### Search for the strain along [100] under uniaxial stress that gives Si5Ge3 (Cm) a target band gap

The question is at which strain along [100] under uniaxial stress the band gap of Si5Ge3 (Cm) reaches 0.35 eV, within 0.01 eV. Calculations with LDA in GPAW answer it. No runs can be made at settings other than 0, +1, +2 and +3 %.

The search starts at 0 %. The result is 0.41 eV. Step one took the extreme setting. The value came out too high. This leaves settings on a single side. +2 % is chosen next. The result is 0.29 eV. The last two results define a straight line. It meets the target near +1.0 %. The next run is at +1 %, the nearest available setting, and gives 0.35 eV. The condition is fulfilled. No further runs are needed.

Below, the runs are listed in the order in which they were carried out.

| strain (%) | band gap (eV) |
|---|---|
| 0 | 0.41 |
| 2 | 0.29 |
| 1 | 0.35 |